Matching a wanted work function within films that contain cadmium

There are 9 candidates, all films that contain cadmium. The goal is a work function of 3.5 eV, with a tolerance of 0.1 eV. Calculations use PBEsol in the unnamed plane-wave code, one crystal at a time.

Each candidate has a mean nearest-neighbour distance from earlier calculations. These are listed below.

```json
[
  {"candidate": "MgCdO2(10-10)", "crystal structure": "R-3m", "film": "4.5 Å", "mean nearest-neighbour distance (Å)": 2.00},
  {"candidate": "CsCd4As3(11-20)", "crystal structure": "R-3m", "film": "6.7 Å", "mean nearest-neighbour distance (Å)": 2.78},
  {"candidate": "Li3Ga2Cd(010)", "crystal structure": "–", "film": "9 Å, Cd at the surface", "mean nearest-neighbour distance (Å)": 2.68},
  {"candidate": "Cd2Ag4Pd21(10-11)", "crystal structure": "–", "film": "11 Å, Cd at the surface", "mean nearest-neighbour distance (Å)": 2.70},
  {"candidate": "Ti2In4Cd(100)", "crystal structure": "–", "film": "10 Å, Cd at the surface", "mean nearest-neighbour distance (Å)": 2.89},
  {"candidate": "ThCd3(0001)", "crystal structure": "P6_3/mmc", "film": "9.8 Å", "mean nearest-neighbour distance (Å)": 3.03},
  {"candidate": "EuCd2As2(0001)", "crystal structure": "P-3m1", "film": "21.3 Å", "mean nearest-neighbour distance (Å)": 2.75},
  {"candidate": "Nb5Cd9Pb6(111)", "crystal structure": "–", "film": "12 Å, Pb at the surface", "mean nearest-neighbour distance (Å)": 2.95},
  {"candidate": "CdSiBi2(110)", "crystal structure": "I-42d", "film": "6.9 Å", "mean nearest-neighbour distance (Å)": 2.71}
]
```

Among films that contain cadmium, a larger mean nearest-neighbour distance mostly goes with a smaller work function. Earlier results show this. The choice of candidate follows it.

1. The opening candidate, CdSiBi2(110), yields 4.3 eV.
2. The result exceeds the target. So the search moves to a larger mean nearest-neighbour distance, picking ThCd3(0001) (3.03 Å). The result is 3.6 eV.

This is the crystal sought. The search ends after two runs.